Screening of films with (10-10) faces for a target surface energy

We sought, among 12 films with (10-10) faces, a crystal with a surface energy of 1.74 J/m², within 0.08 J/m². The surface energy was calculated for one candidate at a time with PBE in GPAW. Each candidate's mean nearest-neighbour distance is already known from earlier calculations, and the values are tabulated as follows.

| candidate | crystal structure | film | mean nearest-neighbour distance (Å) |
|---|---|---|---|
| CuI(10-10) | wurtzite | 11.1 Å | 2.585 |
| InCuO2(10-10) | R-3m | 4.8 Å | 1.897 |
| AlAuO2(10-10) | P6_3/mmc | 10.2 Å | 1.964 |
| CdTe(10-10) | wurtzite | 4.0 Å | 2.786 |
| WSiC2(10-10) | P6_3mc | 5.4 Å | 1.865 |
| CoRh(10-10) | R-3m | 3.8 Å | 2.474 |
| K(10-10) | P6_3/mmc | 12.2 Å | 4.616 |
| Li5Bi(10-10) | R32 | 4.5 Å | 2.776 |
| Si5SnC6(10-10) | P31m | 4.8 Å | 1.833 |
| Al2In(10-10) | CdI2 type | 10.6 Å | 2.854 |
| K2Si2Pb2O7(10-10) | P-3 | 9.9 Å | 1.904 |
| KAu2(10-10) | P6_3/mmc | 10.0 Å | 3.022 |

Previous results for films with (10-10) faces show a general tendency for the surface energy to be lower when the mean nearest-neighbour distance is larger, and candidates were chosen with this in mind.

We began with CuI(10-10), obtaining a surface energy of 0.08 J/m². The value lies below the target. The next candidate, Si5SnC6(10-10), has a smaller mean nearest-neighbour distance of 1.833 Å and yields 2.54 J/m². From the last two results, a linear estimate gives a mean nearest-neighbour distance of approximately 2.078 Å. Among the candidates not yet calculated, AlAuO2(10-10) (1.964 Å) is nearest, and its value is 0.83 J/m². The result is under the target, so we moved to WSiC2(10-10), a crystal with a smaller mean nearest-neighbour distance (1.865 Å). Its value is 1.72 J/m². This crystal meets the requirement, and no further candidates were examined.